Tuning the mean nearest-neighbour distance of RbCl (rock salt) through the share of Cl replaced by I

We want the mean nearest-neighbour distance of RbCl (rock salt) to equal 3.40 Å, within 0.02 Å. The setting we vary is the share of Cl replaced by I. Each run is a PBEsol calculation in VASP 6.6.1. Keep in mind that only a few settings are available. They are 0, 25, 50, 75 and 100 %.

We begin at 50 %. The first run gives 3.50 Å. This value is too high. One run does not tell us which way to go. So we make a second run at 0 %, which gives 3.27 Å. Draw a straight line through the last two runs. It reaches the target at about 28 %. The nearest available setting is 25 %, which gives 3.40 Å. The result is close enough to the target of 3.40 Å. We can stop the search now.